### Effect of thickness of a film with (100) faces on the mean nearest-neighbour distance of BaAl4 (I4/mmm), with a target value in view

Using PBEsol in the unnamed code, I look for the thickness of a film with (100) faces at which BaAl4 (I4/mmm) reaches a mean nearest-neighbour distance of 2.8253 Å, within 0.0010 Å. I can run calculations only at the following settings: 6.8, 9, 11.3 and 13.6 Å.

Run one, at 9 Å: 2.8295 Å.

This is too high. A single run does not tell me the direction, so I add a run at 13.6 Å and get 2.8247 Å. This run, at 13.6 Å with 2.8247 Å, meets the target. I stop here after two runs.